Adjusting thickness of a film with (100) faces to reach a target density of states near the Fermi level in Sn (I4_1/amd)

Goal: find the thickness of a film with (100) faces at which the density of states near the Fermi level of Sn (I4_1/amd) equals 0.55 states/eV per atom to within 0.01 states/eV per atom. Method: PBE+SOC calculations in SIESTA. The structures used here are not relaxed with the same method. They were relaxed earlier with LDA. The available settings are 8.7, 11.6, 14.5 and 17.3 Å. Values between them cannot be run.

The first run, at 17.3 Å, gives 0.47 states/eV per atom.

The result of the first run, made at the edge of the range of settings, was below the target. This leaves settings on one side only. Of these, 14.5 Å is run next, with the result 0.51 states/eV per atom.

The target is not yet reached, but the direction is correct. The next setting is 11.6 Å, which gives 0.53 states/eV per atom.

The last step went the right way but not far enough. The next run is further on, at 8.7 Å. It gives 0.55 states/eV per atom.

The value is close enough to the target of 0.55 states/eV per atom, so no further run is needed.

For reference, the runs described so far are given below in the order of calculation.

```
thickness (Å)  DOS within 0.2 eV of the Fermi level (states/eV per atom)
17.3                                                                0.47
14.5                                                                0.51
11.6                                                                0.53
8.7                                                                 0.55
```